### Dependence of the lattice parameter a of TaVO5 (P2_1/m) on pressure, with a search for a set value

This section determines the pressure at which the lattice parameter a of TaVO5 (P2_1/m) reaches 3.864 Å, within 0.007 Å. The answer is obtained from r2SCAN calculations in VASP. The available runs are restricted to the settings 0, 5, 10 and 20 GPa.

The first run, at 0 GPa, gives 3.916 Å. As the current value is too high and pressure usually shortens the lattice parameters, the search moves to 5 GPa. The result there is 3.863 Å.

With this result the target of 3.864 Å is met within the tolerance, and the search ends. Interpolation between the runs places exactly 3.864 Å at about 4.91 GPa.